Calculations with PBE in VASP 6.6.1 are used to find which of 12 crystals that contain lutetium has a volume per atom of 21.9 Å³, within 0.5 Å³. They are made for one candidate at a time.

The table below gives the mean atomic mass of each candidate, which is known beforehand.

| candidate | mean atomic mass (u) |
|---|---|
| LuPbSe3Br (P3m1) | 116.5 |
| LuGaAs2 (P4/mmm) | 98.6 |
| LuPdO2 (P6/mmm) | 78.3 |
| LuAuC6 (Pm-3m) | 55.5 |
| LuSc2N3 (P4/mmm) | 51.2 |
| LuF4 (R3m) | 50.2 |
| Lu2BiN2 (I4/mmm) | 117.4 |
| Lu3PbF (Pm-3m) | 150.2 |
| LuGeO (P-6m2) | 87.9 |
| LuHf4O (F-43m) | 150.8 |
| LuTa2 (P6/mmm) | 179.0 |
| LuWTe4 (F-43m) | 144.9 |

Within crystals that contain lutetium, earlier results show a higher mean atomic mass mostly paired with a larger volume per atom, and this is what guides the choice here.

The search starts with LuPbSe3Br. Its volume per atom is 29.1 Å³. Too high. Following the rule of thumb, we choose LuAuC6, whose mean atomic mass of 55.5 u is lower, and find 10.6 Å³. The two latest results, taken on a straight line, point to a mean atomic mass of roughly 92.8 u. We choose LuGeO, whose mean atomic mass of 87.9 u is the nearest remaining, and obtain 17.0 Å³. To bring the value up, we move to a higher mean atomic mass and take LuGaAs2, at 98.6 u. The calculation gives 22.3 Å³. This is the crystal we sought: LuGaAs2, with 22.3 Å³, found after four runs.